This section records a search among 8 crystals of space group P-3m1 for one with a band gap of 1.83 eV, with a tolerance of 0.10 eV. Candidates are calculated one after another with G0W0@PBE using ABINIT. All crystal structures were relaxed beforehand with LDA. Known values of mean atomic mass for the candidates are as follows.

```
candidate  mean atomic mass (u)
BaCa2Sb2                     92
MgBe2N2                      14
BaCa2As2                     73
Sc2InN3                      41
La2O3                        65
Mg3SeS2                      36
BaCa2Bi2                    127
Y3C2Br                       62
```

For crystals of space group P-3m1, previous results indicate that the mean atomic mass and the band gap tend to move in opposite directions, a higher mean atomic mass mostly accompanying a smaller band gap. The next candidate is chosen with this in mind. For La2O3, the first candidate, the band gap comes out at 5.34 eV. The value is too high. A crystal with a higher mean atomic mass is taken next, BaCa2Bi2 (127 u), and gives 1.65 eV. The value is too low. A crystal with a lower mean atomic mass is taken next, BaCa2Sb2 (92 u), and gives 1.83 eV. This is the crystal sought, as its value is close enough to 1.83 eV.